## Tuning the lattice parameter a of BaSrZrTiO6 (Pmmm) by pressure

This section records a search for the pressure at which the lattice parameter a of BaSrZrTiO6 (Pmmm) equals 4.0874 Å to within 0.0030 Å. All runs used PET-OMat-S in UPET. The answer has to come from runs at 0, 2, 4, 6 and 8 GPa, as I cannot run at any other setting.

The first run, at 0 GPa, gives 4.1205 Å. The current value is too high. From physics, pressure usually shortens the lattice parameters. The next setting is therefore 2 GPa, and there the value is 4.1030 Å.

A straight line through the two latest runs points to about 3.8 GPa. The nearest available setting is 4 GPa, where I obtained 4.0865 Å. The result meets the target of 4.0874 Å within the tolerance, so the search ends after three runs.